For InGaZnO4 (R3m), which pressure brings the volume per atom to 12.04 Å³, give or take 0.03 Å³? We find out by running PBE in the unnamed plane-wave code. Only the settings 0, 0.9, 2.1, 9, 15 and 22.5 GPa can actually be computed here.

The first run, at 0 GPa, gives 12.13 Å³.

So far the result is too high. We know that pressure lowers the volume per atom. That points us to 0.9 GPa, and this run gives 12.06 Å³.

That meets the target, so we stop after two runs.